### Screening films that contain magnesium by surface energy

Among 8 films that contain magnesium, we seek one whose surface energy is 1.002 J/m², to within 0.020 J/m². Runs in VASP with r2SCAN give the surface energy candidate by candidate.

The table lists the mean nearest-neighbour distance of every candidate, taken from earlier calculations.

| candidate | crystal structure | film | mean nearest-neighbour distance (Å) |
|---|---|---|---|
| MgCd2S3(010) | Imm2 | 18.4 Å | 2.466 |
| MgBe2As2(11-20) | P-3m1 | 7.5 Å | 2.320 |
| BaMg2(10-10) | P6_3/mmc | 17.0 Å | 3.339 |
| MgZnSeS(11-20) | P3m1 | 4.0 Å | 2.336 |
| Mg3ZnCd2Te6(010) | Cm | 13.6 Å | 2.723 |
| MgHgSe2(11-20) | R3m | 6.4 Å | 2.549 |
| Cs2MgCdBr6(10-10) | P-3m1 | 13.1 Å | 2.901 |
| MgF2(001) | Pa-3 | 7.4 Å | 1.933 |

Among films that contain magnesium, earlier results show that a larger mean nearest-neighbour distance mostly goes with a lower surface energy. This guides the choice.

The first candidate is BaMg2(10-10), with a surface energy of 0.481 J/m².

That is too low, so the next candidate has a smaller mean nearest-neighbour distance: MgHgSe2(11-20), at 2.549 Å. It gives 0.379 J/m².

For MgHgSe2(11-20), the value moves the wrong way. The mean nearest-neighbour distance alone does not settle the outcome. Since the value is too low, we choose MgF2(001), whose mean nearest-neighbour distance is smaller at 1.933 Å. Its result is 0.995 J/m².

The result matches the target of 1.002 J/m² within the tolerance. This is the crystal the search looks for.